The goal was to identify which of 9 crystals of space group P-6m2 that contain molybdenum has a density of states near the Fermi level of 1.241 states/eV per atom to within 0.030 states/eV per atom. For this purpose, the density of states near the Fermi level was calculated with PW91 in FLEUR MaX-R8.1, one candidate after another. The structures entering the calculations were taken from an earlier relaxation with PBEsol.

Each candidate's mean atomic mass was known beforehand and is given in the table below.

| candidate | mean atomic mass (u) |
|---|---|
| Ru6WMo | 110.8 |
| NbRu6Mo | 99.4 |
| ZrMoN2 | 53.8 |
| HfMoN2 | 75.6 |
| TiRu6Mo | 93.8 |
| TiMoN2 | 43.0 |
| NbCo6Mo | 67.8 |
| RuMoCN | 55.8 |
| NbMoN2 | 54.2 |

Among crystals of space group P-6m2 that contain molybdenum, earlier results indicate that a higher mean atomic mass is mostly accompanied by a higher density of states near the Fermi level. This relation was used to select the next candidate.

The initial calculation, for RuMoCN, gives 0.693 states/eV per atom. The value falls short of the target, and we therefore selected TiRu6Mo, whose mean atomic mass of 93.8 u is higher. Its calculation gives 1.253 states/eV per atom. The crystal thus meets the target of 1.241 states/eV per atom within the tolerance and is the one the search was aimed at.